Calculations with PBEsol in VASP 6.6.1 were used to determine the strain along [001] under uniaxial stress at which Mg2GeSnN4 (Pc) attains a density of 4.823 g/cm³, within 0.004 g/cm³. Only the settings -2, -1, 0, +1 and +2 % are accessible in the present set of runs.

Starting from 0 %, we obtain 4.791 g/cm³. At this stage the result was too low. It is known that stretching a crystal usually lowers its density, so −2 % was chosen next, giving 4.833 g/cm³. Between −2 % and 0 % the result crosses the target. At −1 %, the next run gives 4.812 g/cm³. No setting reached the target of 4.823 g/cm³. The neighbouring settings −2 % and −1 % bracket it, but neither result lies within the tolerance. The closest is −2 %, with 4.833 g/cm³, and linear interpolation between the two results places the target at about −1.5 %.